Matching a wanted maximum lasting d-shell moment within crystals of two elements

This search looks among 14 crystals of two elements for one whose maximum lasting d-shell moment is 1.724 μB within 0.100 μB, calculating candidates one by one with PBEsol+DMFT in w2dynamics 1.1.5 on the bands of Quantum ESPRESSO 7.5. The calculations start from structures that had already been relaxed with PBEsol. The calculations assume a paramagnet at 600 K.

Values of the maximum instantaneous d-shell moment from earlier calculations are available for all candidates and appear in the table that follows.

| candidate | max. instantaneous moment of a d shell (μB) |
|---|---|
| CoGe2 (I4/mcm) | 1.37 |
| CrAu4 (C2/m) | 4.41 |
| CoW (Pmma) | 1.46 |
| CoPd (Pmma) | 1.90 |
| VAl3 (I4/mmm) | 1.84 |
| Ga12Mo (Im-3) | 1.75 |
| CoO (rock salt) | 2.88 |
| IrMo (Pmma) | 1.76 |
| Mn8Cr (I4/mmm) | 2.23 |
| NbAs (WC type) | 1.73 |
| Ni3Ge (Cu3Au type) | 1.00 |
| Mn3Ge (P6_3/mmc) | 2.43 |
| MnGe2 (I4/mcm) | 2.19 |
| CoPt7 (Fm-3m) | 2.02 |

The choice of candidates was guided by earlier results for crystals of two elements, in which a larger maximum instantaneous d-shell moment mostly came with a larger maximum lasting d-shell moment.

We begin with CoPt7, which gives 1.899 μB. The value exceeds the target, so the next candidate has a smaller maximum instantaneous d-shell moment. This is VAl3, with 1.84 μB, and it gives 0.165 μB. This is too low, so a crystal with a larger maximum instantaneous d-shell moment comes next: CoPd, whose maximum instantaneous d-shell moment is 1.90 μB. It gives 1.663 μB. That places it within the tolerance, and the search concludes after three runs.